Calculations with RPBE+D3 in GPAW were used to determine the pressure for which Mg (hcp) reaches a mean nearest-neighbour distance of 3.193 Å, within 0.009 Å. The available runs are restricted to 0, 2, 4 and 8 GPa, and intermediate settings were not computed.

A first calculation at 2 GPa yields 3.139 Å. It is known that pressure usually brings the atoms closer together. As the value so far is too low, the search turned to 0 GPa, where the result was 3.199 Å. This lies within the tolerance around the target of 3.193 Å, so the search ends after two runs.